Using r2SCAN+rVV10 in the unnamed code, the band gap was computed candidate by candidate to find, among 10 crystals that contain gallium, one at 1.48 eV within 0.08 eV.

Earlier calculations had provided the volume per atom for every candidate, as summarised in the following table.

\begin{tabular}{lrr}
\hline
candidate & structure & volume per atom (Å³) \\
\hline
GaN & wurtzite & 11.3 \\
GaAl3N4 & P4/mmm & 8.5 \\
GaS & P6\_3/mmc & 21.6 \\
GaN & Cmcm & 11.1 \\
Ga2GeO4 & P-42m & 14.1 \\
Ga2O3 & C2/m & 10.4 \\
Ga2O3 & P-3m1 & 10.3 \\
GaSb & zinc blende & 28.4 \\
GaN & zinc blende & 11.3 \\
Al2GaN3 & Imm2 & 10.7 \\
\hline
\end{tabular}

The selection relied on a trend observed earlier for crystals that contain gallium: where the volume per atom was larger, the band gap was mostly smaller.

1. We began with GaAl3N4, which gave 3.20 eV.
2. Since the value exceeded the target, the next candidate was chosen with a larger volume per atom. The calculation for GaS (21.6 Å³) yielded 1.86 eV.
3. The value lay above the target, and the search moved to a larger volume per atom. The candidate GaSb, with a volume per atom of 28.4 Å³, gave 0.51 eV.

The interval from 21.6 Å³ to 28.4 Å³ in volume per atom was indicated by the results and the search rule as the location of the wanted crystal. No untried candidate lay within it, so the search was closed. The closest computed value was that of GaS, 1.86 eV.